We search 13 crystals of space group Pa-3 for a transverse speed of sound of 2.1 km/s, within 0.1 km/s, running MACE-MPA-0 in MACE 0.3.16 on a single candidate at each step. The table below collects the mean nearest-neighbour distance of the candidates from earlier calculations.

```
candidate  mean nearest-neighbour distance (Å)
TaO2                                     2.082
PtP2                                     2.269
RuO2                                     2.019
PtSe2                                    2.569
PdTe2                                    2.771
PdSe2                                    2.497
AlSb                                     2.680
AlAs                                     2.452
AlP                                      2.328
PtSb2                                    2.716
HfO2                                     2.111
CoSb2                                    2.570
SnP2                                     2.327
```

Earlier results for crystals of space group Pa-3 show that those with a larger mean nearest-neighbour distance mostly have a lower transverse speed of sound. This guides the choice of the next candidate.

1. First, we calculate AlSb and obtain 2.3 km/s.
2. This is too high, so the next candidate has a larger mean nearest-neighbour distance: PtSb2, at 2.716 Å. It gives 2.1 km/s.

The search therefore ends with this crystal as the one sought.